Biaxial strain in the (010) plane as a control on the mean nearest-neighbour distance of LaGaO3 (Imma)

We sought the biaxial strain in the (010) plane at which the mean nearest-neighbour distance of LaGaO3 (Imma) reached 2.0516 Å to within 0.0010 Å, using PET-MAD-S 1.6 calculations in UPET. Only the settings -2.4, -1.6, -0.8 and 0 % were accessible to the calculations.

Starting at 0 %, we obtained 2.0599 Å. So far the value had been too high. As stretching a crystal usually moves its atoms apart, the search continued at -1.6 %, where the result was 2.0433 Å. A linear estimate from the last two runs put the target near -0.80 %, so we ran at -0.8 %, the closest setting available. It gave 2.0514 Å. This met the target of 2.0516 Å within the tolerance after three runs in total.